At what shear strain between [100] and [001] does the mean nearest-neighbour distance of SrCaTi2O6 (I-42m) reach 2.0194 Å, within 0.0006 Å? We answer this with PBEsol calculations in the unnamed code. Runs are limited to 0, +1.5, +3 and +4.5 %, and no intermediate settings are available.

We begin at 0 %, which gives 2.0565 Å. A value that is too high at the outermost setting leaves only one direction for the search. The next run therefore used +3 %, and the value obtained was 2.0191 Å. The result is within the tolerance of the target value, so no further runs are needed. Between the runs, the value 2.0194 Å itself would correspond to roughly +2.98 %.